### Searching crystals of space group Imm2 for a target formation energy

We are looking among 8 crystals of space group Imm2 for one with a formation energy of −1.42 eV/atom, give or take 0.03 eV/atom. Candidates are calculated one by one with r2SCAN in VASP 6.6.1.

We already have the mean nearest-neighbour distance of every candidate from earlier calculations. The table sums it up.

| candidate | mean nearest-neighbour distance (Å) |
|---|---|
| La2Pt2SiGe | 2.6955 |
| CdHg4Te5 | 2.8435 |
| Al2InAsP2 | 2.4138 |
| Zn3Cd2O5 | 2.0149 |
| Ti3Nb2C2N3 | 2.1542 |
| Sc3AlInN5 | 2.1817 |
| Ga2SeS2 | 2.3267 |
| Zn2CdHg2S5 | 2.4146 |

For crystals of space group Imm2, earlier results point to a trend: the mean nearest-neighbour distance and the formation energy mostly rise together. So a larger mean nearest-neighbour distance suggests a higher formation energy, and we pick accordingly.

For the first candidate, CdHg4Te5, the formation energy is −0.26 eV/atom. Too high. Next is Ti3Nb2C2N3, whose mean nearest-neighbour distance is smaller at 2.1542 Å, and it gives −1.37 eV/atom. Since the value is too high, we try Zn3Cd2O5, which has a smaller mean nearest-neighbour distance of 2.0149 Å. Result: −1.44 eV/atom. So this is the one, and the search ends here.